Calculations with PBE in VASP 6.6.1 were run on one candidate at a time to find which of 10 crystals of space group R32 had a formation energy of -2.2202 eV/atom, within 0.0900 eV/atom. For each candidate, the mean atomic mass was known beforehand:

```json
[
  {"candidate": "SrZrAl2O6", "mean atomic mass (u)": 33},
  {"candidate": "In4Se3S3", "mean atomic mass (u)": 79},
  {"candidate": "Pb5P", "mean atomic mass (u)": 178},
  {"candidate": "TiFeO3", "mean atomic mass (u)": 30},
  {"candidate": "CaLaSn2O6", "mean atomic mass (u)": 51},
  {"candidate": "W2MoC3", "mean atomic mass (u)": 83},
  {"candidate": "TaNb2N3", "mean atomic mass (u)": 68},
  {"candidate": "LiCuOs2O6", "mean atomic mass (u)": 55},
  {"candidate": "AlGaO3", "mean atomic mass (u)": 29},
  {"candidate": "MgAl2SnO6", "mean atomic mass (u)": 29}
]
```

Earlier results for crystals of space group R32 showed that those with a higher mean atomic mass mostly had a higher formation energy. This guided the choice of candidates.

1. The search began with SrZrAl2O6, whose formation energy came out as -2.9994 eV/atom.
2. Since the last result fell short of the target, TaNb2N3 was tried next, as its mean atomic mass of 68 u was higher. It gave -1.1702 eV/atom.
3. A straight line through the last two results gave about 48 u for the mean atomic mass at the target. The candidate left closest to this was CaLaSn2O6, at 51 u, and it gave -2.2562 eV/atom.

This crystal met the tolerance, and the search ended with it. In total, three runs were made.